# Screening crystals of space group P3m1 by minimum direct gap

This search covers 13 crystals of space group P3m1. The target is a minimum direct gap of 2.812 eV, within 0.200 eV. We run HSEsol in the unnamed plane-wave code for one candidate at a time. Structure relaxation was a separate step. It used another method, PBEsol. The mean atomic mass of each candidate is already known. It is listed below.

| candidate | mean atomic mass (u) |
|---|---|
| MgGeN2 | 31.2 |
| LaYO3 | 55.2 |
| LaAgTeO | 97.6 |
| Sc3Al2InN6 | 32.3 |
| B3Sb2As | 58.5 |
| In2TlP3 | 87.8 |
| MgSiN2 | 20.1 |
| Ga2InBN4 | 40.1 |
| Si5SnC6 | 27.6 |
| LaY2AlO6 | 44.0 |
| LaLuY2O6 | 58.8 |
| AlInSbAs | 84.6 |
| Al3Sb2As | 66.6 |

Which candidate comes next? For crystals of space group P3m1, earlier results help. A higher mean atomic mass there mostly means a smaller minimum direct gap.

Candidate 1 is Ga2InBN4. We get a minimum direct gap of 2.007 eV. Too low. We move to a lower mean atomic mass and choose MgGeN2, whose mean atomic mass is 31.2 u. The result is 1.366 eV. The rule of thumb fails for MgGeN2. Its result moved away from the target. So the mean atomic mass alone does not decide it. We go on. As the result is too low, the search moves to a lower mean atomic mass and takes MgSiN2 (20.1 u), which comes out at 2.852 eV. So this crystal is the one we wanted. We stop.